**Target density of states near the Fermi level of Ge3C (P6_3mc): determination of the thickness of a film with (10-10) faces**

Calculations with PBEsol in VASP 6.6.1 determine the thickness of a film with (10-10) faces at which the density of states near the Fermi level of Ge3C (P6_3mc) comes to 0.48 states/eV per atom, within 0.01 states/eV per atom. The accessible settings are limited to 6.2, 9.3, 12.5 and 15.6 Å.

The first run, at 9.3 Å, gives 0.31 states/eV per atom. Too low. One run gives no direction, so a second is made at 12.5 Å: 0.25 states/eV per atom. Wrong direction. The next run, on the other side at 6.2 Å, gives 0.47 states/eV per atom. This meets the target within the tolerance, and no further runs are needed.

The following table collects each run described, in chronological order.

| thickness (Å) | DOS within 0.2 eV of the Fermi level (states/eV per atom) |
|---|---|
| 9.3 | 0.31 |
| 12.5 | 0.25 |
| 6.2 | 0.47 |